Finding the biaxial strain in the (100) plane that gives ZrSi2GeO8 (P2/m) the effective electron mass we want

For ZrSi2GeO8 (P2/m), we look for the biaxial strain in the (100) plane that brings the effective electron mass to 0.638 mₑ, within 0.007 mₑ. Each run uses PBE in VASP. Here the calculations cover -2, -1, 0, +1 and +2 % and no other settings.

We begin with 0 %, which gives 0.678 mₑ.

We're above the target, but with a single run we can't tell which direction helps. So we run at +1 % and get 0.638 mₑ. That is within the tolerance, so we stop here after two runs.